# The share of Zr replaced by Hf at which ZrO2 (P4_2/nmc) reaches a target maximum zone-centre vibration frequency

The task is to set the share of Zr replaced by Hf so that the maximum zone-centre vibration frequency of ZrO2 (P4_2/nmc) is 722 cm⁻¹, give or take 1 cm⁻¹. We use r2SCAN calculations in the unnamed code. Only the following settings are possible for the runs: 0, 25, 50, 75 and 100 %.

We begin with a run at 75 %. It gives 718 cm⁻¹. This is below the target. We cannot yet tell which way to move. A second run at 50 % gives 712 cm⁻¹. Fitting a straight line to the last two runs, we expect the target at about 92 %. We run at 100 %, as close as we can get. The result is 722 cm⁻¹. This result is within the tolerance. The search took three runs in total.